Search among crystals that contain lanthanum for a specified density of states near the Fermi level

For 10 crystals that contain lanthanum, the task is to find one whose density of states near the Fermi level equals 0.59 states/eV per atom within 0.02 states/eV per atom, by calculating the density of states near the Fermi level of single candidates in CP2K with PBE. The mean nearest-neighbour distance of each candidate is known from earlier calculations and is listed below.

| candidate | structure | mean nearest-neighbour distance (Å) |
|---|---|---|
| La2InNi2 | P4/mbm | 2.8246 |
| LaPd2Sn | P4/mmm | 3.0752 |
| LaPt2Si2 | I4/mmm | 2.6456 |
| LaReBiSb | I4/mmm | 3.0325 |
| LaScSi | I4/mmm | 3.0023 |
| LaScB4C4 | P4/m | 1.7647 |
| LaAl2Ge2 | P-3m1 | 2.6981 |
| LaPt2B2C | I4/mmm | 1.9690 |
| LaIr2Si2 | I4/mmm | 2.5882 |
| LaAlNi | P-62m | 2.7939 |

Earlier results for crystals that contain lanthanum show that those with a larger mean nearest-neighbour distance mostly have a higher density of states near the Fermi level. This is used to guide the choice of candidates. A first calculation for LaReBiSb gave a density of states near the Fermi level of 0.87 states/eV per atom. To bring the value down, the search moved to a smaller mean nearest-neighbour distance: LaPt2Si2, with 2.6456 Å, gave 0.59 states/eV per atom. The value falls within the tolerance, so the search was stopped at this crystal.